## Selecting one of the crystals that contain oxygen by its bulk modulus

Target: a bulk modulus of 153.4 GPa, within 5.0 GPa, among 14 crystals that contain oxygen. Method: HSE06 in the unnamed code, one candidate per run. The table below summarises the formation energy for each candidate, taken from earlier calculations.

```
candidate    structure  formation energy (eV/atom)
InSb2BrO4       P4/mmm                     -1.2788
Ba2TiTaO6        Fm-3m                     -3.1206
TaNbGa2O8           P2                     -2.4735
LuTaO4          Cmc2_1                     -3.2694
Y2TaAs3O          Immm                     -1.4250
LuSiO             R-3m                     -2.2341
AlGaAu2O4         R-3m                     -1.5529
La3ScO           Pm-3m                     -1.1547
SrMnWO6           P312                     -2.3003
BaSr2CaSb2O       I4mm                     -1.6893
La3InO           Pm-3m                     -1.5237
Ca2AuBrO2         R-3m                     -2.1190
Y2O3             P-3m1                     -3.6701
Ca2AlRuO6        Fm-3m                     -2.3734
```

For crystals that contain oxygen, earlier results suggest that the formation energy and the bulk modulus mostly move in opposite directions. Candidates with a higher formation energy are therefore expected to have a lower bulk modulus. The first candidate is Y2TaAs3O, with a bulk modulus of 110.1 GPa. The value is too low, so the search turns to a lower formation energy: Ca2AuBrO2, at -2.1190 eV/atom, gives 60.0 GPa. With Ca2AuBrO2 the value moved away from the target, contrary to the rule of thumb. The formation energy evidently does not decide everything, and the search goes on. Because the last result falls short of the target, LuTaO4 is taken next for its lower formation energy of -3.2694 eV/atom. Its result is 116.5 GPa. Since the value is too low, the next crystal should have a lower formation energy. The choice is Y2O3, at -3.6701 eV/atom, and it yields 151.4 GPa. This crystal is the one that was looked for, so the search ends here.